# Search among crystals that contain bromine for a target volume per atom

We have been working through 12 crystals that contain bromine to find one with a volume per atom of 20.26 Å³, within 0.60 Å³, by calculating the volume per atom of each candidate in turn with LDA in VASP. We started from the known mean atomic mass of all candidates, given in the table below.

```
candidate	mean atomic mass (u)
Cs3Bi2Br9 (P-3m1)	109.7
TlBr (CsCl type)	142.1
RbAuBr3 (cubic perovskite)	104.4
Cs2AgBiBr6 (Fm-3m)	106.2
Na2BrCl (R-3m)	40.3
HBr (Fmmm)	40.5
ZrBrN (Pmmn)	61.7
CaHBr (P4/nmm)	40.3
RbBr (zinc blende)	82.7
LiBr2 (Ibam)	55.6
LiRhBr2 (Cmcm)	67.4
RbBr (CsCl type)	82.7
```

The selection was guided by the trend seen earlier for crystals that contain bromine, in which a higher mean atomic mass mostly comes with a larger volume per atom.

For LiBr2, the first candidate, the volume per atom turned out to be 23.42 Å³. This is too high, so we turned next to a crystal with a lower mean atomic mass, namely HBr, whose mean atomic mass is 40.5 u. It gave 20.35 Å³. The search therefore stopped with this crystal as the one being looked for.